At what pressure does the density of HfPtTe4 (P2/m) reach 8.95 g/cm³, within 0.05 g/cm³? Calculations with r2SCAN+D3(BJ) in the unnamed code were used to find out. Bear in mind that we can only look at 0, 1, 2 and 4 GPa, since those are the settings for which runs can be done here.

A first calculation at 0 GPa yields 8.44 g/cm³.

The value so far is too low. Since pressure raises the density, the next setting to try is 1 GPa, which gives 8.74 g/cm³.

A straight line through the last two runs reaches the target at about 1.7 GPa. The nearest available setting is 2 GPa, which gives 8.98 g/cm³.

That meets the target within the tolerance, which ends the search after three runs.

For reference, here are the runs from this entry in the order in which they were done.

```
pressure (GPa),density (g/cm³)
0,8.44
1,8.74
2,8.98
```